**Cs2Ge2Br3Cl3 (Cm): finding the pressure that gives a chosen minimum direct gap**

We want to find the pressure at which Cs2Ge2Br3Cl3 (Cm) has a minimum direct gap of 0.452 eV, allowing a tolerance of 0.030 eV. The calculations use PBEsol in Quantum ESPRESSO. Only the settings 0, 0.5, 1 and 2 GPa were available for the runs.

The first run, at 0 GPa, gives 0.747 eV. The starting setting was at one end of the range, and the value it produced is too high. This leaves only settings on one side to try. We therefore continue with 0.5 GPa, which yields 0.591 eV. A straight line through the last two runs reaches the target at about 0.95 GPa. The nearest available setting is 1 GPa, which gives 0.448 eV. The result is close enough to the target of 0.452 eV, and the search stops after three runs.

The complete set of runs, in order of execution, is given in the table that follows.

<table>
<tr><th>pressure (GPa)</th><th>minimum direct gap (eV)</th></tr>
<tr><td>0</td><td>0.747</td></tr>
<tr><td>0.5</td><td>0.591</td></tr>
<tr><td>1</td><td>0.448</td></tr>
</table>